## Tuning the mean nearest-neighbour distance of ScGaN2 (P3m1) by biaxial strain in the (11-20) plane

Target: a mean nearest-neighbour distance of 2.0320 Å for ScGaN2 (P3m1), within 0.0020 Å. Calculations with MACE-MPA-0 in MACE 0.3.16 search over biaxial strain in the (11-20) plane. The search is limited to runs at 0, +1.5, +3 and +4.5 %.

Starting at 0 % gives 2.0080 Å. It is known that stretching a crystal usually moves its atoms apart. With the current value too low, the next setting is +1.5 %, giving 2.0189 Å. The last two runs, joined by a straight line, point to about +3.3 %. +3 % is the closest available and gives 2.0311 Å. The result lies within tolerance, and the search is complete after three runs.

The runs above, in sequence:

```
strain (%)	mean nearest-neighbour distance (Å)
0	2.0080
1.5	2.0189
3	2.0311
```